### Finding the biaxial strain in its plane at which ZrTi2SnS8 (single layer) reaches a target band gap

Target: a band gap of 0.454 eV for ZrTi2SnS8 (single layer), within 0.010 eV. Setting to vary: biaxial strain in its plane. Each value is calculated with PBEsol in VASP. The available settings are 0, +1, +2 and +4 %. No other values can be run.

The first run is at 0 %. It gives 0.306 eV. As the first run was made at an end of the range and fell short, there is just one direction left to explore. Trying +2 % gives 0.451 eV. This meets the target of 0.454 eV. The search took two runs.